Ionisation energy of films with (100) faces that contain oxygen: locating a target value

Which of the 12 films with (100) faces that contain oxygen has an ionisation energy of 6.6 eV, within 0.2 eV, is found by calculating candidates in turn with PBEsol in the unnamed code. The following table lists the mean nearest-neighbour distance of each candidate, known from earlier calculations.

| candidate | crystal structure | film | mean nearest-neighbour distance (Å) |
|---|---|---|---|
| Y2O3(100) | C2/m | 4.5 Å | 2.18 |
| Ca4As2O(100) | I4/mmm | 9.0 Å | 2.55 |
| Bi2SO2(100) | Pnnm | 5.7 Å | 2.29 |
| ThSO(100) | P4/nmm | 9.8 Å | 2.49 |
| Ba2Cu2O3(100) | – | 13 Å, Ba at the surface | 1.97 |
| ZnAlNO(100) | Pca2_1 | 8.2 Å | 1.82 |
| SrCu2O3(100) | Cmmm | 7.8 Å | 1.97 |
| SrBiClO2(100) | Cmcm | 5.7 Å | 2.36 |
| Li2SO4(100) | P2_1/c | 8.1 Å | 1.61 |
| LaScO3(100) | Pnma | 5.8 Å | 2.07 |
| MgSb2O6(100) | P4_2/mnm | 4.7 Å | 1.94 |
| Lu4S5O(100) | C2 | 9.8 Å | 2.36 |

The choice is guided by earlier results for films with (100) faces that contain oxygen: in these, a larger mean nearest-neighbour distance mostly comes with a lower ionisation energy.

For Ba2Cu2O3(100), the first candidate, the calculated ionisation energy is 3.4 eV. The value is below the target. The next candidate, Li2SO4(100), has a smaller mean nearest-neighbour distance of 1.61 Å and yields 7.2 eV. The value is above the target. The next candidate, ZnAlNO(100), has a larger mean nearest-neighbour distance of 1.82 Å and yields 5.7 eV. The search ends without a match. From the results so far and the rule that guided the search, the wanted crystal should have a mean nearest-neighbour distance between 1.61 Å and 1.82 Å, but none of the untried candidates falls in that interval. The closest result was that of Li2SO4(100), at 7.2 eV.